Using GPAW and HSE06@PBE, we sought the strain along [001] under uniaxial stress at which the band gap of Si2N2O (Cmc2_1) comes to 6.426 eV, with a tolerance of 0.007 eV. Prior to these runs, each structure was relaxed with PBE. No setting other than -1, -0.5, 0, +0.5 and +1 % can be run.

The run at 0 % comes first and gives 6.397 eV. That is too low, and one run does not show which way to go, so a second run follows at +1 %. It gives 6.325 eV. From a straight line through the last two runs, the estimate is −0.40 %. The run at −0.5 %, nearest to it, gives 6.428 eV. The target, 6.426 eV, is met within tolerance, and the search ends.